Which strain along [010] under uniaxial stress gives TiW (Cmmm) a volume per atom of 15.89 Å³, within 0.01 Å³? This is found by calculation, with r2SCAN in VASP. Runs are possible only at -3, -1.5, 0, +1.5 and +3 %.

At 0 %, the first calculation gives 16.05 Å³. The value so far is too high. Since stretching a crystal usually gives it more volume, the next setting is -3 %, on the side this points to. It gives 15.89 Å³. That is within the tolerance, so the search ends here.